The target is a transverse speed of sound of 3.29 km/s for ZrHfCo4Si4 (Cmmm), within 0.02 km/s, and the setting to be found is the share of Co replaced by Ni. All runs use MACE-MPA-0 in MACE 0.3.16. Runs are possible at 0, 25, 50, 75 and 100 % and at no other setting.

We start at 50 %, which gives 3.45 km/s.

The value is too high, and a single run does not indicate the direction. A second run at 100 % therefore follows, and it gives 3.26 km/s.

The target lies between the results at 50 % and 100 %, so the next run is at 75 %, between them. It gives 3.35 km/s.

Since 75 % and 100 % are adjacent settings and their results enclose 3.29 km/s without meeting the tolerance, no setting satisfies the search. The nearest result, 3.26 km/s, belongs to 100 %. Linear interpolation between the two results suggests about 92 % for 3.29 km/s.